Question: which of 9 crystals that contain bromine reaches a bulk modulus of 30 GPa, within 1 GPa? Candidates are taken one by one and calculated with PET-OMat-S in UPET. Here are the mean nearest-neighbour distances of all candidates, taken from earlier calculations.

```
candidate          structure  mean nearest-neighbour distance (Å)
CsGeBr2Cl                 Cm                                 2.77
CsLiBrCl              P4/nmm                                 2.72
Li5BrCl4                R-3m                                 2.60
Na5BrCl4              I4/mmm                                 2.83
K3BaSe2Br             P4/mmm                                 3.29
VBrN                    Cmmm                                 2.12
Sr4H4BrCl3              I4mm                                 2.71
RbSnBr3     cubic perovskite                                 3.18
K2ReBr6                Fm-3m                                 2.81
```

Among crystals that contain bromine, a larger mean nearest-neighbour distance has mostly gone with a lower bulk modulus in earlier results. The search uses this to pick candidates.

1. Candidate 1 is K2ReBr6. The calculation gives 11 GPa.
2. Below the target. Next is Li5BrCl4, with a mean nearest-neighbour distance of 2.60 Å, which is smaller. The calculation gives 30 GPa.

This crystal is the one that was looked for, so the search stops here.